# Search over strain along [100] under uniaxial stress for a target volume per atom in TiMoTeSe3 (P2_1/m)

We looked for the strain along [100] under uniaxial stress at which TiMoTeSe3 (P2_1/m) has a volume per atom of 22.193 Å³, to within 0.006 Å³, using rev-vdW-DF2 in Quantum ESPRESSO 7.5. Calculations could be set up at -1, -0.5, 0, +0.5 and +1 % and at no other settings.

The first run, at 0 %, gave 22.251 Å³.

Because stretching a crystal usually gives it more volume and the last result was too high, the next setting followed directly: -1 %. Its run gave 22.189 Å³. With that, the target was met and the search was closed.